We want the biaxial strain in the (001) plane at which Al2In5N7 (C2) has a mean nearest-neighbour distance of 2.012 Å, within 0.001 Å. To find it, runs are made with PBEsol in VASP 6.6.1. Calculations can be run only at the following settings: -1.6, -0.8, 0, +0.8 and +1.6 %.

At 0 %, the starting point, the result is 2.008 Å. As things stand the result is too low. We know that stretching a crystal usually moves its atoms apart, and this points towards +1.6 %. That setting gives 2.017 Å.

The last two points, joined by a straight line, reach the target at about +0.71 %. The closest available setting, +0.8 %, gives 2.012 Å. Since this is close enough to 2.012 Å, the search ends at this point.